Among 9 crystals of four elements, one with a transverse speed of sound of 1.840 km/s within 0.050 km/s is sought. MACE-MPA-0 calculations in MACE treat one candidate at a time.

The following values of mean nearest-neighbour distance come from earlier calculations on the candidates.

| candidate | mean nearest-neighbour distance (Å) |
|---|---|
| PdPtSiGe (Pmc2_1) | 2.4752 |
| Mn2GaTlNi4 (R-3m) | 2.4804 |
| CaZnCu4O6 (Pmm2) | 1.9602 |
| Al3NiCuRu (Amm2) | 2.4842 |
| BaSrAs4O12 (P2/m) | 1.9528 |
| Ba3HfPb2O9 (P4/mmm) | 2.3070 |
| FeNiPdPt (Pmm2) | 2.6481 |
| CsYHgS3 (Cmcm) | 2.7527 |
| TiCrCN (Pmmm) | 2.0273 |

Among crystals of four elements, a larger mean nearest-neighbour distance has mostly gone with a lower transverse speed of sound in earlier results. The choice of the next candidate relies on this, within crystals of four elements only. A first calculation for TiCrCN yields 4.462 km/s. The result exceeds the target. Next is CsYHgS3, whose mean nearest-neighbour distance is larger at 2.7527 Å, and it gives 1.838 km/s. This matches the target of 1.840 km/s within the tolerance, so the crystal is the one looked for.